Among 10 crystals that contain oxygen, we look for one whose density equals 4.34 g/cm³ to within 0.10 g/cm³. The density is calculated with PBE in the unnamed code, one candidate after another.

As a guide, the following table gives the known mean atomic mass of each candidate.

```json
[
  {"candidate": "ZrSnPb2O6", "structure": "Pmm2", "mean atomic mass (u)": 72.03},
  {"candidate": "Ba2SrTi3O9", "structure": "P-3m1", "mean atomic mass (u)": 43.32},
  {"candidate": "TiGeO3", "structure": "cubic perovskite", "mean atomic mass (u)": 33.70},
  {"candidate": "Li7SbO6", "structure": "R3", "mean atomic mass (u)": 19.02},
  {"candidate": "Sr2ZrHfO6", "structure": "P4/mmm", "mean atomic mass (u)": 54.09},
  {"candidate": "MoTe3O12", "structure": "P4/m", "mean atomic mass (u)": 41.92},
  {"candidate": "LaTaO4", "structure": "C2/c", "mean atomic mass (u)": 63.98},
  {"candidate": "SrHfO3", "structure": "R3m", "mean atomic mass (u)": 62.82},
  {"candidate": "TiVO4", "structure": "C2/c", "mean atomic mass (u)": 27.13},
  {"candidate": "KSn2BiO6", "structure": "Fm-3m", "mean atomic mass (u)": 58.15}
]
```

Since earlier results for crystals that contain oxygen mostly pair a higher mean atomic mass with a higher density, we can use the mean atomic mass to steer the search among these candidates.

We start with Ba2SrTi3O9, whose density comes out as 5.65 g/cm³.

This is too high, so a crystal with a lower mean atomic mass is chosen next: TiVO4, with a mean atomic mass of 27.13 u. It gives 4.35 g/cm³.

Since this is within the tolerance of the target, this crystal is the one we were looking for.